## Selection of a crystal by band gap from crystals that contain chlorine

Among 14 crystals that contain chlorine, the search looks for a band gap of 1.77 eV, allowing 0.08 eV. Each candidate is calculated separately with PBE+D3(BJ) in VASP.

Previous calculations provide the following formation energy for the candidates.

```
candidate  structure  formation energy (eV/atom)
Mg2ZnCl6        C2/m                      -1.724
InCuCl4         R-3m                      -0.737
GePbCl6         P312                      -0.989
ZrNCl           R-3m                      -1.949
TaCl4           C2/m                      -1.408
Bi2PICl2      Pmn2_1                      -0.586
TlAuCl4         C2/m                      -0.458
GaSbI3Cl3         P3                      -0.855
LuCuCl2F2       P4mm                      -2.326
VSbCl8          Cmmm                      -0.860
CsPbI2Cl      P4/mmm                      -1.382
Ir2Br5Cl        Amm2                      -0.419
TiNiCl6           R3                      -1.289
SbAsP2Cl2      P-6m2                       0.121
```

The choice of the next candidate follows a trend from earlier results for crystals that contain chlorine: where the formation energy is higher, the band gap is mostly smaller.

The first candidate is TlAuCl4. Its band gap comes out as 0.00 eV. Below target, so the next candidate is TaCl4, with a lower formation energy of -1.408 eV/atom. It gives 1.07 eV. Linear estimate from the last two results: a formation energy of about -2.029 eV/atom. The closest remaining candidate is ZrNCl, at -1.949 eV/atom. Result: 1.76 eV. The search ends with this crystal.